Using r2SCAN in VASP, we calculate the work function of 10 films that contain silicon one at a time until one reaches 4.877 eV, within 0.020 eV.

The next table collects the mean nearest-neighbour distance for each candidate, as found in earlier calculations.

| candidate | crystal structure | film | mean nearest-neighbour distance (Å) |
|---|---|---|---|
| NiPtSi2(010) | Pmc2_1 | 5.8 Å | 2.2985 |
| IrSi2(111) | fluorite | 13.1 Å | 2.4281 |
| TiSi2(001) | Cmcm | 8.9 Å | 2.4621 |
| RuMoSi(110) | half-Heusler | 10.2 Å | 2.4409 |
| BSi2As(110) | I-42d | 5.4 Å | 2.0378 |
| BaSi2(10-11) | CdI2 type | 11.6 Å | 2.7063 |
| NiPdSi2(110) | Pmm2 | 4.6 Å | 2.3350 |
| CoNiSi4(100) | Pmmn | 3.8 Å | 2.2770 |
| PtIrSi2(100) | Pmn2_1 | 3.5 Å | 2.3678 |
| W3MoSi8(010) | Cmmm | 11.7 Å | 2.5436 |

For films that contain silicon, earlier results link a larger mean nearest-neighbour distance to a smaller work function in most cases. We let this steer the search. The first candidate is TiSi2(001). It gives 4.546 eV. The result falls short, so we pick PtIrSi2(100), whose mean nearest-neighbour distance is smaller at 2.3678 Å. We obtain 4.784 eV. The last two results, on a straight line, place the target at a mean nearest-neighbour distance near 2.3310 Å. NiPdSi2(110) lies closest with 2.3350 Å and gives 4.867 eV. With this crystal the search is complete after three runs, since it is the one we are looking for.